Search among crystals of three elements for a given density

The task is to find, among 15 crystals of three elements, one with a density of 8.2 g/cm³ within 0.2 g/cm³. Candidates are calculated one by one with mBEEF in VASP 6.6.1. The mean atomic mass of the candidates, known in advance, is listed below.

```json
[
  {"candidate": "AlCuS2", "structure": "P6_3/mmc", "mean atomic mass (u)": 39},
  {"candidate": "LaVO4", "structure": "I4_1/amd", "mean atomic mass (u)": 42},
  {"candidate": "HfSiO4", "structure": "I4_1/amd", "mean atomic mass (u)": 45},
  {"candidate": "ScPdAs", "structure": "half-Heusler", "mean atomic mass (u)": 75},
  {"candidate": "Sr2TiO4", "structure": "I4/mmm", "mean atomic mass (u)": 41},
  {"candidate": "Al3NiAg2", "structure": "P4/mmm", "mean atomic mass (u)": 59},
  {"candidate": "SiGeO4", "structure": "I-4", "mean atomic mass (u)": 27},
  {"candidate": "GaAgO2", "structure": "R-3m", "mean atomic mass (u)": 52},
  {"candidate": "LiAlS2", "structure": "P6_3/mmc", "mean atomic mass (u)": 25},
  {"candidate": "Bi2SO2", "structure": "Pnnm", "mean atomic mass (u)": 96},
  {"candidate": "AlNi4Ge3", "structure": "Im-3m", "mean atomic mass (u)": 60},
  {"candidate": "Si6Ge5C", "structure": "P31m", "mean atomic mass (u)": 45},
  {"candidate": "SrRuO3", "structure": "I4/mcm", "mean atomic mass (u)": 47},
  {"candidate": "PbSeS", "structure": "P4/mbm", "mean atomic mass (u)": 106},
  {"candidate": "ZnSiP2", "structure": "I-42d", "mean atomic mass (u)": 39}
]
```

Among crystals of three elements, a higher mean atomic mass has mostly gone with a higher density in earlier results, and the search uses this as a guide.

Starting with ZnSiP2, the result is 3.4 g/cm³.

To raise the result, a crystal with a higher mean atomic mass is taken: Bi2SO2 (96 u). Its result is 8.5 g/cm³.

This is too high, so the next candidate has a lower mean atomic mass: AlNi4Ge3, at 60 u. It gives 8.3 g/cm³.

Its result meets the target of 8.2 g/cm³ within the tolerance, and the search among the crystals ends.